At what strain along [001] under uniaxial stress does EuIn2Si2 (P4mm) reach a volume per atom of 27.142 Å³, within 0.040 Å³? To find out, I run calculations with PBEsol in VASP. The setup allows runs at -2.4, -1.2, 0, +1.2 and +2.4 %, with no settings in between or beyond these.

I start at 0 %, which gives 27.286 Å³. The value so far is too high. Since stretching a crystal usually gives it more volume, the next run moves to -2.4 %, which gives 26.944 Å³. From the last two runs, a linear estimate gives -1.0 %. The closest setting available is -1.2 %, and it gives 27.123 Å³. The result is within the tolerance, so no further runs are needed. The search took three runs in total.